Here the task is to tune the share of As replaced by Sb until the lattice parameter c of Ga2In2As3P (Pmm2) is 12.598 Å, within 0.030 Å. The runs are done with PBE in SIESTA. The settings you can choose from are 0, 16.7, 50, 83.3 and 100 %, and nothing in between can be run.

At 83.3 %, the first calculation gives 12.499 Å. This value is below the target. With only one point, the direction is not yet clear, so we try 16.7 % next and get 12.037 Å. The linear estimate from the last two runs is about 98 %. Of the available settings, 100 % is nearest. It gives 12.602 Å. That is close enough to the target of 12.598 Å, and we stop after three runs.